Strain along [0001] under uniaxial stress required for a target Drude plasma energy in Y2C (R-3m)

At which strain along [0001] under uniaxial stress does Y2C (R-3m) have a Drude plasma energy of 2.388 eV, within 0.020 eV? This is determined with r2SCAN calculations in the unnamed code. Runs are possible only at -3, -1.5, 0, +1.5 and +3 %.

The first run, at 0 %, gives 2.307 eV. Below target, direction unknown. Next run at +1.5 %: 2.380 eV. The result lies within the tolerance, and no further runs are needed.